The aim of this series is to determine at which pressure the mean nearest-neighbour distance of TaRu2W (Pmmm) reaches 2.707 Å, within 0.002 Å. Calculations with PBEsol in VASP are used to answer this. Calculations can be carried out only at the following settings: 0, 5, 10, 15 and 20 GPa.

The initial run was made at 0 GPa and produced 2.720 Å.

The value obtained so far is too high. Since pressure usually brings the atoms closer together, the next run was made at 10 GPa, which gives 2.693 Å.

A linear estimate from the last two results places the target at about 4.8 GPa. The run was made at 5 GPa, the closest setting available, and yielded 2.706 Å.

The tolerance is met, and the search is accordingly closed.